At which share of As replaced by P does GaInAs2 (P-4m2) have a lattice parameter c of 5.844 Å? We accept a deviation of 0.010 Å. The calculations use PBEsol in VASP 6.6.1. The available settings are 0, 25, 50, 75 and 100 %. No other values can be used.

The first run is at 100 %. It gives 5.691 Å. The first run used the setting at one end of the range, and its value is too low. Only settings on one side are left. The next run uses 50 %. It gives 5.792 Å. A straight line through the last two points crosses the target near 24 %. The closest setting we can run is 25 %. It gives 5.849 Å. The result is within the tolerance. The search is done.